The target is a bulk modulus of 122 GPa, with a tolerance of 7 GPa. The candidates are 8 crystals of four elements. The bulk modulus comes from PET-OMat-S calculations in UPET, one crystal at a time. Earlier calculations give the mean nearest-neighbour distance of each candidate. They are listed below.

\begin{tabular}{lrr}
\hline
candidate & structure & mean nearest-neighbour distance (Å) \\
\hline
Ba2Mg3Zr2Co2 & P2/m & 2.830 \\
TiTa2NbO8 & Pmmm & 2.012 \\
Zr7HfC6N2 & C2/m & 2.320 \\
Ag4Bi4Se7S & R3m & 2.871 \\
HfTiMoN3 & P3m1 & 2.168 \\
AlB3As2P2 & R3m & 2.062 \\
SrNiAgAs2 & I-4m2 & 2.714 \\
NiAgPdSn & Amm2 & 2.682 \\
\hline
\end{tabular}

The choice is guided by earlier results for crystals of four elements. In these, a larger mean nearest-neighbour distance mostly comes with a lower bulk modulus. First candidate: TiTa2NbO8, with a bulk modulus of 218 GPa. The result is above the target. The next candidate should have a larger mean nearest-neighbour distance. Zr7HfC6N2, at 2.320 Å, gives 222 GPa. The result for Zr7HfC6N2 moved away from the target, against the rule of thumb. The mean nearest-neighbour distance is not all that counts. Since the result is too high, we move to SrNiAgAs2, whose mean nearest-neighbour distance of 2.714 Å is larger. Its result is 69 GPa. This is too low. A crystal with a smaller mean nearest-neighbour distance is next: NiAgPdSn, with 2.682 Å. It gives 121 GPa. That is close enough to 122 GPa. This crystal is the one looked for.